# Crystals of two elements: finding a crystal by its Debye temperature

Among 9 crystals of two elements, find one with a Debye temperature of 556 K to within 30 K. Each candidate needs its own SevenNet-0 calculation in SevenNet 0.13.0.

The table shows the mean nearest-neighbour distance for every candidate, taken from earlier calculations.

| candidate | structure | mean nearest-neighbour distance (Å) |
|---|---|---|
| GeC7 | P-43m | 1.61 |
| ReW7 | C2/m | 2.73 |
| NaCl | rock salt | 2.84 |
| NbC | WC type | 2.29 |
| AlP | zinc blende | 2.38 |
| Ni4Pd | C2/m | 2.47 |
| ZrZn2 | cubic Laves | 2.77 |
| BeTe | zinc blende | 2.45 |
| SiC | P6_3mc | 1.89 |

Among crystals of two elements, a larger mean nearest-neighbour distance mostly goes with a lower Debye temperature. We use this to choose the next candidate.

1. Our first choice is ReW7. The calculation gives 183 K.
2. A smaller mean nearest-neighbour distance should bring the value up. So we try NbC, at 2.29 Å. The result is 569 K.

That is the crystal we wanted. It took two runs.